### Dependence of the mean nearest-neighbour distance of HfTi3WC5 (R3m) on the strain along [0001] under uniaxial stress

For HfTi3WC5 (R3m), the strain along [0001] under uniaxial stress is varied until the calculated mean nearest-neighbour distance equals 2.1712 Å within 0.0005 Å. All runs use PBEsol in Quantum ESPRESSO. Calculations are available only at the settings 0, +1, +2 and +3 %.

Starting at +1 %, the calculation produces 2.1749 Å.

At this stage the value was too high. It is known that stretching a crystal usually moves its atoms apart. The search therefore turned to 0 %, and the result was 2.1714 Å. That result is within the tolerance, and the search is complete after two runs.